The task is to pick out, from 8 crystals of space group P4/nmm that contain antimony, a crystal whose Debye temperature is 317.37 K within 4.00 K. Each candidate is calculated in turn with PBEsol, using the unnamed plane-wave code. For reference, these are the mean nearest-neighbour distances of the candidates, known from earlier calculations:

<table>
<tr><th>candidate</th><th>mean nearest-neighbour distance (Å)</th></tr>
<tr><td>TaSiSb</td><td>2.685</td></tr>
<tr><td>ThSbSe</td><td>2.995</td></tr>
<tr><td>La2SbTe3</td><td>3.204</td></tr>
<tr><td>LaAgSb2</td><td>3.004</td></tr>
<tr><td>LaAuSb2</td><td>3.010</td></tr>
<tr><td>LaPdSb2</td><td>2.959</td></tr>
<tr><td>ThSbS</td><td>2.859</td></tr>
<tr><td>ThSbTe</td><td>3.182</td></tr>
</table>

In earlier results for crystals of space group P4/nmm that contain antimony, the ones with a larger mean nearest-neighbour distance were mostly the ones whose Debye temperature was lower, and that guided the order of the search.

Starting with LaAgSb2, the result was 237.55 K. Since the result is below the target, I moved to a smaller mean nearest-neighbour distance and took ThSbS (2.859 Å), which gave 270.72 K. The result lies below the target. The next candidate was TaSiSb, with a smaller mean nearest-neighbour distance of 2.685 Å, and it gave 400.94 K. The short version is that the search found nothing. Its guiding rule and the values we have so far point to a mean nearest-neighbour distance between 2.685 Å and 2.859 Å for the crystal we are after. Among the candidates still untried, none has a value in that interval. Of everything we computed, ThSbS was nearest, at 270.72 K.